Exercise: the volume per atom of BaZrO3 (cubic perovskite) as a function of the strain along [111] under uniaxial stress

The task in this exercise is to find the strain along [111] under uniaxial stress that brings the volume per atom of BaZrO3 (cubic perovskite) to 14.278 Å³, to within 0.008 Å³, using LDA as implemented in Quantum ESPRESSO. Calculations are available only at the following settings: -0.8, 0, +0.8 and +1.6 %.

At 0 %, the first result is 14.329 Å³.
Recall that stretching a crystal usually gives it more volume. The value so far being too high, the next run takes -0.8 %, and the result is 14.278 Å³.
This is within the tolerance, so the search ends.